Screening sheets that contain tin by minimum direct gap

To find which of 12 sheets that contain tin reaches a minimum direct gap of 1.776 eV (within 0.060 eV), I calculated candidates one after the other using r2SCAN+D3(BJ) in VASP.

Here is the mean nearest-neighbour distance for each candidate, taken from earlier calculations:

```
candidate                            form  mean nearest-neighbour distance (Å)
GeSnBi4Te8                   single layer                                 3.02
ZnSnTe2     turned 180°, Te over a hollow                                 2.71
Hf4TiSnS12                       2 layers                                 2.50
ZrPtSn2Se8                       2 layers                                 2.58
SnS2                   parallel, S over S                                 2.57
ZrSn2S6                      single layer                                 2.56
PtSnS4                           2 layers                                 2.42
CdSnS2                           3 layers                                 2.54
CdSn5O6                      single layer                                 2.16
TiSn2Se3S3                   single layer                                 2.53
SnF4                             2 layers                                 1.95
PtSn2Se5S                    single layer                                 2.50
```

For sheets that contain tin, previous results suggest that the mean nearest-neighbour distance and the minimum direct gap mostly move in opposite directions. Candidates with a larger mean nearest-neighbour distance should therefore have a smaller minimum direct gap, and I chose on that basis.

SnF4 came first and gave 4.613 eV. Too high, so I picked ZrPtSn2Se8, whose mean nearest-neighbour distance of 2.58 Å is larger. Its result was 0.695 eV. The last two results, joined by a straight line, point to a mean nearest-neighbour distance of about 2.41 Å. Among those left, PtSnS4 is closest with 2.42 Å. Its result was 1.595 eV. The value was below the target. Going to a smaller mean nearest-neighbour distance meant CdSn5O6, at 2.16 Å, which gave 1.752 eV. That puts it within the tolerance, so I stopped the search with this crystal.